To answer at which biaxial strain in the (001) plane the density of Cs2ZnS2 (Ibam) reaches 4.197 g/cm³ within 0.020 g/cm³, runs with LDA in Quantum ESPRESSO 7.5 are carried out. Within this work, runs are possible at 0, +1.5, +3 and +4.5 % and at no other settings.

At 0 %, the first run yields 4.492 g/cm³. It is known that stretching a crystal usually lowers its density. With the present value too high, the next run therefore uses +1.5 %, which yields 4.387 g/cm³. Drawing a straight line through the last two results puts the target at about +4.2 %, so the next run is at +4.5 %, the nearest setting available. It gives 4.187 g/cm³. The tolerance is satisfied at this point, which concludes the search.